This page records a search for the share of In replaced by Ga that brings the density of InAs (zinc blende) to 5.420 g/cm³ (tolerance 0.010 g/cm³), using SevenNet-0+D3(BJ) in SevenNet. The only settings available for runs are 0, 25, 50, 75 and 100 %.

At 100 % the result is 5.246 g/cm³.

The next run uses 75 % and gives 5.349 g/cm³. I chose it because the first run, made at the extreme setting, gave a result that was too low, so only settings on one side were left.

The linear estimate from the last two points is about 58 %. I ran the closest available setting, 50 %, and got 5.424 g/cm³.

That is within the tolerance, so the search ends here.